# The density across crystals of four elements: looking for a given value

This section searches 10 crystals of four elements for one with a density of 7.435 g/cm³. A deviation of 0.100 g/cm³ is allowed. Each candidate is calculated separately with MACE-MPA-0 in MACE 0.3.16. For all candidates, the mean atomic mass is already available. The following table lists it.

```json
[
  {"candidate": "SiGePb2O8", "structure": "Pmmm", "mean atomic mass (u)": 53.59},
  {"candidate": "Zn2FeRu3Si2", "structure": "I4mm", "mean atomic mass (u)": 68.25},
  {"candidate": "ZrSi2GeO8", "structure": "Cmm2", "mean atomic mass (u)": 29.00},
  {"candidate": "HfSiGe2O8", "structure": "Cmmm", "mean atomic mass (u)": 39.99},
  {"candidate": "Ba2TaFeO6", "structure": "Fm-3m", "mean atomic mass (u)": 60.74},
  {"candidate": "Hf2ZnCdO6", "structure": "R3", "mean atomic mass (u)": 63.08},
  {"candidate": "V4AlGaB4", "structure": "Cmmm", "mean atomic mass (u)": 34.37},
  {"candidate": "KNbNCl", "structure": "P-6m2", "mean atomic mass (u)": 45.37},
  {"candidate": "Al2InFe3Co6", "structure": "Immm", "mean atomic mass (u)": 57.49},
  {"candidate": "Cd3HgTe2S2", "structure": "P3m1", "mean atomic mass (u)": 107.14}
]
```

Earlier results for crystals of four elements show a trend. Those with a higher mean atomic mass mostly have a higher density. We use this to guide the choice.

The search begins with Hf2ZnCdO6. Its density is 8.272 g/cm³. Since the value is too high, the search moves to a lower mean atomic mass. The next candidate is SiGePb2O8, with 53.59 u. It gives 7.426 g/cm³. The target of 7.435 g/cm³ is met within the tolerance. The search over crystals took two runs.